### Screening crystals of space group Cmmm for a target transverse speed of sound

The question is which of 11 crystals of space group Cmmm has a transverse speed of sound of 2.617 km/s, within 0.030 km/s. The transverse speed of sound is calculated with MACE-MPA-0 in MACE, one candidate at a time.

The mean nearest-neighbour distance of every candidate is available from previous calculations, listed below.

| candidate | mean nearest-neighbour distance (Å) |
|---|---|
| AlW7 | 2.7115 |
| CeNi4Ge | 2.5021 |
| ZrHfCo4Si4 | 2.3729 |
| CaZn4Cu | 2.6650 |
| NbW3 | 2.7509 |
| CeNi4Sn | 2.5446 |
| SnPb5Se2S4 | 2.9929 |
| Hf3TiSi4 | 2.6052 |
| LiZr2InNi | 2.6567 |
| YCo3Ni2 | 2.4641 |
| CeNi4Pb | 2.5512 |

Looking at earlier results for crystals of space group Cmmm, the ones with a larger mean nearest-neighbour distance mostly show a lower transverse speed of sound, so the mean nearest-neighbour distance serves as a guide in the choice.

1. The first candidate is YCo3Ni2, and its transverse speed of sound comes out at 2.804 km/s.
2. Too high. A larger mean nearest-neighbour distance should help, so CeNi4Sn is next, with a mean nearest-neighbour distance of 2.5446 Å, and it gives 2.429 km/s.
3. A straight line through the last two results puts the target at a mean nearest-neighbour distance of about 2.5042 Å. Of the remaining candidates, CeNi4Ge comes nearest (2.5021 Å), and it gives 2.618 km/s.

So this crystal is the one, found after three runs.